The biaxial strain in the (110) plane at which the maximum zone-centre phonon frequency without LO shift of BaZrO3 (cubic perovskite) attains 491.9 cm⁻¹, within 3.0 cm⁻¹, was located by means of PBE calculations in VASP. Runs are available at -1.6, -0.8, 0, +0.8 and +1.6 % and at no other settings.

An initial calculation at 0 % returned 470.1 cm⁻¹.
With the value too low and only one run available, the direction was uncertain, so a second calculation was carried out at −0.8 %. It gave 493.1 cm⁻¹.
With this value inside the tolerance, the search was concluded.
Interpolating between the runs, exactly 491.9 cm⁻¹ would be reached at about −0.758 %.